We calculate the uniaxial stress of GaSe (P6_3/mmc) with LDA in GPAW at several values of the strain along [1-100] under uniaxial stress until it equals −0.7 GPa within 0.1 GPa. The available settings are -1.5, -0.75, +0.75 and +1.5 %, and no others.

A first run at −1.5 % yields −1.4 GPa.

So far the value is too low, and more stretching needs more tensile stress. This points to +0.75 %, giving 0.7 GPa.

Drawing a straight line through the last two results gives roughly −0.75 %. The closest setting, −0.75 %, yields −0.7 GPa.

This is within the tolerance of the target, so the search ends.